We ask at which biaxial strain in the (010) plane the mean nearest-neighbour distance of La2Ti2O7 (Cmc2_1) reaches 1.9801 Å, within 0.0004 Å, and answer this with SevenNet-l3i5+D3(BJ) calculations in SevenNet. No settings other than -1.5, -1, -0.5 and 0 % were considered in the runs.

The first run, at -1.5 %, gives 1.9715 Å. The current value is too low, and the physics offers a clear guide here: stretching a crystal usually moves its atoms apart. Following this, the search turns to -0.5 %, where the value is 1.9774 Å. Fitting a straight line to the last two results gives an estimate of about -0.04 %. The nearest available choice is 0 %, where the calculation returns 1.9803 Å. The value falls within the tolerance, and the search stops here, having used three runs.